To find the biaxial strain in the (0001) plane at which the strain normal to the plane of Ga3InSb4 (P3m1) comes to −0.63 % (within 0.10 %), I ran PET-OMat-S calculations in UPET. Settings other than -3, -1.5, +1.5 and +3 % could not be run, so only those values are covered.

The first run, at −3 %, gives 1.53 %. Here the physics helps: a crystal that is stretched in a plane usually gets thinner across it. With the current value too high, the search moves to +1.5 %, giving −0.62 %. That matches −0.63 % within tolerance, so the search is done.